### Tuning the electron affinity of LiTaO3 (R-3) through the thickness of a film with (0001) faces

Which thickness of a film with (0001) faces brings the electron affinity of LiTaO3 (R-3) to 2.213 eV, give or take 0.006 eV? Runs with PBE in Quantum ESPRESSO settle it. The available runs cover 4.8, 9.7, 14.5 and 19.3 Å and nothing in between.

Starting from 9.7 Å, the calculation gives 2.171 eV. That is too low, and a single run does not show which way to go, so a second run follows at 14.5 Å. It gives 2.193 eV. The direction was right, but the step was too short. A run at 19.3 Å, further along, yields 2.213 eV. This lies close enough to the target to end the search.